## Selecting one of the crystals that contain aluminium by its band gap

The aim was to find, among 14 crystals that contain aluminium, a crystal whose band gap is 1.5 eV to within 0.2 eV. Each candidate was calculated separately using HSE06 in VASP 6.6.1. The crystal structures had been relaxed with PBEsol before these calculations. The mean atomic mass of each candidate is already known and is listed below.

\begin{tabular}{lrr}
\hline
candidate & structure & mean atomic mass (u) \\
\hline
Al3InSb2AsP & Cm & 68.15 \\
TaAlO4 & I-4m2 & 45.32 \\
Al2InAs2N & I-4m2 & 55.44 \\
Al2AsP & I-42d & 39.96 \\
SrHfAl2O6 & R32 & 41.61 \\
LiAlCo4Se8 & F-43m & 64.39 \\
ScAl2InO6 & P-3m1 & 30.97 \\
AlGa2InAs4 & Pm & 72.62 \\
SrLaAlO4 & I4mm & 45.36 \\
LuAl2BiO6 & P4/mmm & 53.39 \\
ScAl2InO6 & Imm2 & 30.97 \\
AlInAs2 & Pmc2\_1 & 72.91 \\
YSc2AlN4 & P4/mmm & 32.73 \\
Li3Al2GaO6 & C2/m & 20.04 \\
\hline
\end{tabular}

Among crystals that contain aluminium, a higher mean atomic mass has generally gone together with a smaller band gap in earlier results. The selection here is guided accordingly. For the first candidate, AlGa2InAs4, the band gap comes out as 1.1 eV. Since the result is below the target, I chose a crystal with a lower mean atomic mass, namely Al3InSb2AsP (68.15 u), which gave 1.5 eV. This crystal is therefore the one that was sought.